There are 8 films that contain titanium to choose from. We want one whose electron affinity is 3.5 eV, to within 0.1 eV. The electron affinity is calculated for each candidate in turn, with SIESTA 5.4.2 at the PBE+U level. Structure relaxation was done separately, with PBEsol. Earlier calculations cover the band gap of each candidate. The values are collected in this table.

```
candidate       crystal structure                     film  band gap (eV)
HfTiO4(110)                  C2/m                   10.9 Å           3.61
TiGeO4(010)                  Cmmm                   12.9 Å           1.70
Ti5S2O8(001)                    –   12 Å, S at the surface           1.24
TiO2(010)                    Pbca                    9.2 Å           3.07
Sr2ZrTiO6(100)               I4/m                    8.4 Å           3.21
Sr2HfTiO6(100)               I4/m                    5.6 Å           3.89
ZrTiO4(100)                Pmn2_1                    3.9 Å           4.42
Ti5Se2O8(001)                   –  12 Å, Se at the surface           0.75
```

In earlier results for films that contain titanium, candidates whose band gap is larger mostly have an electron affinity that is smaller. We rely on this when choosing. The first candidate is Sr2HfTiO6(100). Its electron affinity comes out as 1.1 eV. The value falls short. TiGeO4(010) has a smaller band gap, namely 1.70 eV. We calculate it and get 5.9 eV. From a linear estimate, the target sits at a band gap of about 2.79 eV. TiO2(010) (3.07 eV) is the closest candidate left. We get 4.7 eV. Too high. We move to a larger band gap and try HfTiO4(110) (3.61 eV). The result is 3.5 eV. This is the crystal the search was after. It took four runs to find it.